### Searching crystals that contain indium for a wanted minimum direct gap

The task is to find, among 8 crystals that contain indium, one with a minimum direct gap of 0.9 eV within 0.1 eV. Each candidate is calculated in turn with rSCAN in GPAW 26.7.0. The crystal structures were relaxed beforehand with another method, HSE06. The table gives the known mean atomic mass of the candidates:

```
candidate   structure  mean atomic mass (u)
InPF6             R-3                    32
Sc2In2P3F3         C2                    47
ScAlIn2N4        Cmmm                    45
YAlIn2N4         Cmmm                    50
InAsO3            R3m                    48
InAsF6            R-3                    38
InSbF6            R-3                    44
AlGaIn2N4        Cmmm                    48
```

Guide for the choice: in earlier results for crystals that contain indium, the minimum direct gap is mostly smaller where the mean atomic mass is higher.

First comes InPF6. Its minimum direct gap is 5.4 eV. Too high. Next is InAsO3, chosen for its higher mean atomic mass of 48 u, and it gives 3.8 eV. Since the value is too high, the search moves to a higher mean atomic mass. The choice is YAlIn2N4 (50 u), which gives 0.9 eV. This is the crystal that was looked for, so the search ends here.